We want the biaxial strain in the (0001) plane at which ScFe2 (P6_3/mmc) has a net spin moment per atom of 0.80 μB, within 0.01 μB. To find it, runs are made with PBEsol in FLEUR. Runs are possible at -1, 0, +1 and +2 % and at no other settings.

We begin at +2 %, which gives 0.86 μB.

With the first setting already at the limit of the range and its result too high, every remaining candidate lies on one side. Next in line is +1 %, with a result of 0.83 μB.

The last two points, joined by a straight line, reach the target at about 0.0 %. The closest available setting, 0 %, gives 0.80 μB.

That is close enough to the target to count, and the search ends here.